At which strain along [010] under uniaxial stress does the minimum direct gap of Sc2S3 (C2/m) come to 1.176 eV, within 0.004 eV? The question was answered with PBEsol calculations carried out in the unnamed plane-wave code. Runs are available at -2.25, -1.5, -0.75 and 0 % and at no other settings, which means the setting in question can only be one of these.

The first run, at 0 %, gives 1.191 eV.

With the first run placed at an extreme setting and its result too high, the remaining choices all lay on one side of it. The search therefore continued with -1.5 %, and the result there was 1.162 eV.

From a straight line through the last two runs, the target should be reached at about -0.78 %. The next run is therefore made at -0.75 %, the nearest setting available, and gives 1.177 eV.

Since the value is within the tolerance, the search ends at this run, having used three runs in total.